For 11 crystals that contain phosphorus, the question is which one reaches a minimum direct gap of 2.2 eV within 0.1 eV. One candidate after another is calculated with HSE06, using VASP. The crystal structures were relaxed beforehand with PBE. Each candidate's mean atomic mass, known beforehand, is given in the following table.

| candidate | structure | mean atomic mass (u) |
|---|---|---|
| AlGaPN | Pmc2_1 | 35 |
| AlGa4P5 | R3m | 46 |
| Al4AsP3 | R3m | 34 |
| In3As2P | I-4m2 | 88 |
| Ga2In2AsP3 | R3m | 67 |
| AlInAsP | Pm | 62 |
| BaCa2AsP | P4mm | 65 |
| LiBeP | P4/nmm | 16 |
| GaInP2 | P-4m2 | 62 |
| Al6SbAs4P | R3 | 51 |
| Ga3SbAsP | Cm | 73 |

Guided by earlier results for crystals that contain phosphorus, in which a higher mean atomic mass mostly came with a smaller minimum direct gap, the search picks its candidates accordingly. For the first candidate, AlInAsP, the minimum direct gap comes out as 1.7 eV. Since the result falls short of the target, the next candidate is Al6SbAs4P, with a lower mean atomic mass of 51 u. Its result is 2.2 eV. The result matches the target of 2.2 eV within the tolerance, so this is the crystal that was looked for.